## Adjusting the strain along [111] under uniaxial stress until LuBi (rock salt) has the wanted density

You want to know what strain along [111] under uniaxial stress brings the density of LuBi (rock salt) to 11.06 g/cm³, give or take 0.01 g/cm³. I find out with PBEsol in VASP 6.6.1. Keep in mind that the setup allows -0.8, 0, +0.8 and +1.6 % and nothing else.

The first result, at +0.8 %, is 11.03 g/cm³. The value so far is too low. Since stretching a crystal usually lowers its density, I move to -0.8 %, which gives 11.09 g/cm³.

From the last two runs, a linear estimate gives about 0.00 %. The nearest available setting is 0 %, and there I get 11.06 g/cm³. This meets the target 11.06 g/cm³ within the tolerance, so no further runs are needed.